A Young's modulus of 428.36 GPa, within 10.00 GPa, is the target. The 10 candidates are crystals of space group Pmma, and each is calculated individually with PET-OMAD-S in UPET 0.3.1. For each candidate, the formation energy is available from earlier calculations. The table that follows gives these values.

```
candidate  formation energy (eV/atom)
ZrHfV2Re2                       −0.33
ZrHfNb2W2                       −0.03
VPt                             −0.58
TaPt                            −0.66
Ti2TaVMo2                        0.11
TaMoN2                          −0.86
IrW                             −0.31
AgHgTeI                         −0.21
NbPt                            −0.65
ZrHfV2W2                        −0.09
```

The choice of candidates rests on earlier results for crystals of space group Pmma. In these, the Young's modulus is mostly lower where the formation energy is higher.

The first candidate is VPt. Its Young's modulus comes out as 309.99 GPa. Being below the target, this calls for a candidate with a lower formation energy. TaPt, at −0.66 eV/atom, gives 286.08 GPa. The result for TaPt moved away from the target, against the rule of thumb. The formation energy is therefore not all that counts. Since the result is too low, TaMoN2 is chosen next for its lower formation energy of −0.86 eV/atom. It yields 428.25 GPa. With this result, the target of 428.36 GPa is met within the tolerance. The crystal sought has thus been found.